We look for the share of Br replaced by I that brings the Young's modulus of CuBr (zinc blende) to 41.34 GPa, allowing a deviation of 0.50 GPa. Each run uses PBEsol in VASP 6.6.1. The available settings are 0, 25, 50, 75 and 100 %, and no other values can be run.

At 0 %, the first calculation gives 34.29 GPa.

Next comes 50 %, which gives 40.15 GPa. It is chosen because the first run, made at the extreme setting, gave a value that was too low, so only settings on the opposite side are left to try.

Since the last step helped but fell short, the next run goes further, to 100 %, and gives 44.70 GPa.

The results at 50 % and 100 % enclose the target. A run at 75 %, in between, gives 41.28 GPa.

The search is therefore complete after four runs, with the result within the tolerance.